Task: among 9 crystals of the NiAs type that contain tellurium, find one with a density of states near the Fermi level of 0.6 states/eV per atom ± 0.1 states/eV per atom. Each candidate is calculated separately with PBE in Quantum ESPRESSO. Earlier calculations give the following mean nearest-neighbour distances for the candidates.

| candidate | mean nearest-neighbour distance (Å) |
|---|---|
| CoTe | 2.6296 |
| CdTe | 3.0775 |
| GeTe | 3.0313 |
| MnTe | 2.8682 |
| TiTe | 2.8013 |
| AsTe | 2.9885 |
| ScTe | 2.9535 |
| CrTe | 2.8251 |
| ZrTe | 2.9376 |

Earlier results for crystals of the NiAs type that contain tellurium show that those with a larger mean nearest-neighbour distance mostly have a lower density of states near the Fermi level. This guides the choice of candidates.

First run: TiTe, giving 0.8 states/eV per atom.

The value exceeds the target, so the next candidate has a larger mean nearest-neighbour distance. MnTe, at 2.8682 Å, gives 0.6 states/eV per atom.

That is the crystal sought. Search complete after two runs.